# Finding the biaxial strain in the (0001) plane that gives SiC (R3m) a specified mean nearest-neighbour distance

The task is to find the biaxial strain in the (0001) plane at which the mean nearest-neighbour distance of SiC (R3m) reaches 1.853 Å, within 0.002 Å. This is answered by calculations with PBEsol in VASP. A run may be performed at each of the settings -2.4, -1.2, 0, +1.2 and +2.4 %, but at no other setting.

The search begins at 0 %, where the result is 1.886 Å. The current value is too high. It is known that stretching a crystal usually moves its atoms apart, so the search continues with −2.4 %, which yields 1.853 Å. The target is thus met within the tolerance, and the search concludes after two runs.